# Targeting a given volume per atom within crystals that contain bromine

The search covers 10 crystals that contain bromine, with the aim of finding a volume per atom of 35.42 Å³ (tolerance 0.60 Å³). Candidates were calculated one after another with LDA in ABINIT 10.8.3. The candidates and their known values of mean atomic mass are given in the table below.

| candidate | structure | mean atomic mass (u) |
|---|---|---|
| MgBr2 | CdI2 type | 61.4 |
| LiBr | rock salt | 43.4 |
| MnBr2 | CdI2 type | 71.6 |
| CsBr | CsCl type | 106.4 |
| BaBrF | P4/nmm | 78.7 |
| TiBr2 | CdI2 type | 69.2 |
| BiTeBr | P3m1 | 138.8 |
| CsPbBr3 | cubic perovskite | 116.0 |
| CrBr2 | C2/m | 70.6 |
| BiBrO | P4/nmm | 101.6 |

Within crystals that contain bromine, earlier results link a higher mean atomic mass to a larger volume per atom in most cases. The candidates were chosen on this basis.

Starting with MnBr2, the volume per atom comes out as 24.57 Å³. Since the value falls short of the target, CsPbBr3 was taken next because of its higher mean atomic mass of 116.0 u. The result is 38.65 Å³. Connecting the last two results by a straight line gives a mean atomic mass of about 105.8 u for the target. The next candidate, CsBr (106.4 u), gives 35.44 Å³. With this result within the tolerance, the search is complete. It required three runs.